Calculations with LDA in SIESTA 5.4.2 were run one candidate at a time to find which of 14 crystals of four elements had a minimum direct gap of 2.1 eV, within 0.1 eV. The table below gives the mean nearest-neighbour distance for each candidate, taken from calculations made earlier.

| candidate | structure | mean nearest-neighbour distance (Å) |
|---|---|---|
| Sr2ScTaO6 | P4/mmm | 2.1084 |
| Sr2TaBiO6 | Amm2 | 2.0757 |
| BeCd2HgSe4 | Pmm2 | 2.4213 |
| RbNaPb2I6 | P4/mmm | 3.3405 |
| ZnInPS | R3m | 2.3817 |
| MgHgTeSe | Pmm2 | 2.6531 |
| RbMg2AsSe | I-4m2 | 2.6585 |
| In2CuAgS4 | I-4 | 2.3424 |
| YSc2InN4 | P1 | 2.2351 |
| AlBSbP | P3m1 | 2.1508 |
| Al3GaB2N6 | Cm | 1.6395 |
| Zn3Cd3Te5Se | P3m1 | 2.6514 |
| HgPbSeS | P3m1 | 2.6361 |
| YSc2InN4 | C2/m | 2.2559 |

Earlier results for crystals of four elements showed that those with a larger mean nearest-neighbour distance mostly had a smaller minimum direct gap, and this guided the choice of candidates.

The calculation for the first candidate, In2CuAgS4, gave 0.2 eV. Since the value was too low, the next candidate had a smaller mean nearest-neighbour distance. This was Al3GaB2N6, with a mean nearest-neighbour distance of 1.6395 Å, and it gave 2.1 eV. That result matched 2.1 eV within the tolerance, so the search stopped after two runs.